The search covers 13 nickel-doped crystals that contain iridium and seeks a change in volume per atom of -0.632 %, within 0.050 %. Each step is one MACE-MPA-0 calculation in MACE 0.3.16. The distance to the site's neighbours of each candidate is known from earlier calculations and listed below.

| candidate | crystal structure | defect | mean distance to neighbours (Å) |
|---|---|---|---|
| PtIrMo6 | Pm-3 | Ni-doped, cell of 32 atoms | 2.7407 |
| PdIrGe | P4/nmm | Ni-doped, cell of 24 atoms | 2.3611 |
| Al3Ir | Cu3Au type | Ni-doped, cell of 32 atoms | 2.7076 |
| V6CoIr | Pm-3 | Ni-doped, cell of 32 atoms | 2.6425 |
| Al4CoCu2Ir | Cmm2 | Ni-doped, cell of 32 atoms | 2.7451 |
| PdIr2 | I4/mmm | Ni-doped, −0.8% biaxial strain in the (001) plane, cell of 27 atoms | 2.7031 |
| Al4CuIr | I422 | Ni-doped, cell of 24 atoms | 2.5287 |
| IrMo3 | Pm-3n | Ni-doped, cell of 32 atoms | 2.7288 |
| Al4RhIr | P4/mmm | Ni-doped, cell of 24 atoms | 2.5626 |
| SrIr2 | cubic Laves | Ni-doped, cell of 24 atoms | 2.7192 |
| AlCu6Ir | P4/mmm | Ni-doped, cell of 32 atoms | 2.5802 |
| Ti3Ir | Pm-3n | Ni-doped, cell of 32 atoms | 2.7685 |
| IrRuSi2 | P4/mmm | Ni-doped, cell of 32 atoms | 2.6928 |

Guide: among nickel-doped crystals that contain iridium, earlier results link a larger distance to the site's neighbours with a larger change in volume per atom in most cases.

The first candidate is Ni-doped Al4CuIr. Its change in volume per atom comes out as -1.352 %.

The value falls short of the target, so the choice moves to a larger distance to the site's neighbours. Ni-doped PdIr2 (2.7031 Å) gives -0.512 %.

The last two results give a linear estimate of about 2.6782 Å for the distance to the site's neighbours. Among the rest, Ni-doped IrRuSi2 (2.6928 Å) is nearest. It gives -0.670 %.

This crystal meets the target -0.632 %, and the search ends.